This search concerns Rh (fcc): which biaxial strain in the (110) plane gives a Fermi velocity of 6.407 ×10⁵ m/s, within 0.010 ×10⁵ m/s? Each run is an r2SCAN calculation in VASP. Only the settings -2, -1, 0, +1 and +2 % are available, so the search is limited to these values.

The search opens with a run at 0 %, which gives 6.290 ×10⁵ m/s.
That is too low. One run does not show which way to go, so a second run follows at -1 %. It gives 6.378 ×10⁵ m/s.
The value moved toward the target without reaching it, so we continue to -2 % and get 6.405 ×10⁵ m/s.
The value lies within the tolerance of the target, so no further runs are needed.